## Search over pressure for a chosen maximum zone-centre phonon frequency without LO shift of MgCdNF (P3m1)

Search over pressure for MgCdNF (P3m1): the maximum zone-centre phonon frequency without LO shift should come to 549 cm⁻¹ within 1 cm⁻¹. Calculations: MACE-MPA-0, MACE 0.3.16. The available settings are 0, 1.5, 3 and 6 GPa, and no runs can be made at other values.

Run 1 at 0 GPa yields 542 cm⁻¹. First run at an extreme setting: the value is too low. All remaining settings lie on one side of it. Next is 3 GPa, with a result of 549 cm⁻¹. This meets the target within the tolerance, and no further runs are needed.